The target is a volume per atom of 40.0 Å³ ± 0.1 Å³ for CsPbBr3 (cubic perovskite). The strain along [110] under uniaxial stress is varied and each setting is evaluated with PBEsol in GPAW. Calculations are available only at the following settings: -3, -1.5, 0 and +3 %.

Starting at 0 %, the calculation returns 40.3 Å³. The current value is too high. Since stretching a crystal usually gives it more volume, the next run uses -3 % and gives 40.0 Å³. With this result inside the tolerance, the search concludes after two runs.